Here we search for the biaxial strain in the (0001) plane that gives In4SeSO4 (P-6m2) a volume per atom of 15.43 Å³, to within 0.02 Å³. The calculations are done with AM05, using SIESTA. It helps to know from the start that runs are possible only at -1, -0.5, 0, +0.5 and +1 % and at no setting in between.

The search starts at 0 %, where the result is 15.59 Å³.

The value so far is too high. We know that stretching a crystal usually gives it more volume, so the next setting should lie on the side this points to. We try −1 %, which gives 15.43 Å³.

Because this is within the tolerance, the search is finished after two runs.